## A screen of crystals that contain caesium for a chosen formation energy

Which of 12 crystals that contain caesium has a formation energy of -1.25 eV/atom, within 0.06 eV/atom? To answer this, we run PBE calculations in ABINIT, one candidate at a time. The table below lists the known mean atomic mass of each candidate.

| candidate | mean atomic mass (u) |
|---|---|
| CsKSn2I6 (P4/mmm) | 117.08 |
| Cs6Se2ICl (P-6m2) | 111.78 |
| Cs4PdPtF12 (R-3m) | 58.95 |
| CsBr (CsCl type) | 106.41 |
| CsAlSO (Imma) | 51.99 |
| Cs4RbF5 (C2/m) | 71.21 |
| Cs4AgF5 (C2/m) | 73.45 |
| CsYHf2O6 (P4/mmm) | 67.48 |
| CsPbI3 (cubic perovskite) | 144.16 |
| Cs3HBr2 (P-6m2) | 93.26 |
| Cs4SnO4 (C2/c) | 79.37 |
| CsNbO3 (R3m) | 54.76 |

Earlier results show a trend for crystals that contain caesium. When their mean atomic mass is higher, their formation energy is mostly higher as well, so I let this guide the choice. For the first candidate, Cs4SnO4, we obtain -1.43 eV/atom. Since the last value is too low, the next candidate is Cs3HBr2, with a higher mean atomic mass of 93.26 u. We obtain -1.26 eV/atom. The search stops here, after two runs, because this crystal meets the target closely enough.